**The pressure at which GeO2 (rutile) reaches a set density**

Runs with rigid-ion Morse in LAMMPS are used to find the pressure at which GeO2 (rutile) reaches a density of 6.288 g/cm³. A deviation of up to 0.006 g/cm³ is accepted. Calculations are available only at 0, 1.5, 3 and 6 GPa.

A first calculation at 0 GPa yields 6.159 g/cm³.
A result that is too low calls for a change of setting. The change is chosen because pressure raises the density. 1.5 GPa is taken next. It yields 6.191 g/cm³.
The straight line through the last two points gives 6.0 GPa. The nearest possible setting is 6 GPa. There the value is 6.285 g/cm³.
The result matches the target of 6.288 g/cm³ within the tolerance. No further run is needed.